It is to be determined at which pressure the lattice parameter a of MgZn2O3 (P3m1) is 3.15 Å, with a tolerance of 0.01 Å. PET-MAD-S 1.6 calculations in UPET 0.3.1 are used for this. Calculations can be carried out only at the following settings: 0, 4, 8, 12 and 16 GPa.

A first run was made at 0 GPa, giving 3.22 Å.

With the value so far being too high, the search is moved towards 8 GPa, because pressure usually shortens the lattice parameters. This run gives 3.17 Å.

A linear estimate from the last two runs places the target near 11.2 GPa. The closest available setting is 12 GPa, where 3.15 Å was obtained.

The value is accepted, since it falls within the tolerance of the target. The search ends after three runs.

The runs reported so far are collected in the following table, in the order in which they were made.

| pressure (GPa) | a (Å) |
|---|---|
| 0 | 3.22 |
| 8 | 3.17 |
| 12 | 3.15 |